**Pressure as a control on the minimum direct gap of Ca3SbN (Pm-3m)**

The aim is to find the pressure at which Ca3SbN (Pm-3m) attains a minimum direct gap of 1.255 eV, to within 0.006 eV. Calculations with HSE06@PBE in GPAW provide the answer. We take the geometries from an earlier relaxation with PBEsol. Only the settings 0, 1.5, 3 and 4.5 GPa enter the calculations, so the answer must come from among them.

The search starts at 0 GPa, where the result is 1.327 eV. With the first run at the edge of the range and its value too high, every remaining candidate lies on one side. The search turns to 3 GPa and obtains 1.251 eV. The value now falls within the tolerance, which ends the search after two runs. Interpolating between the runs, we expect exactly 1.255 eV at about 2.84 GPa.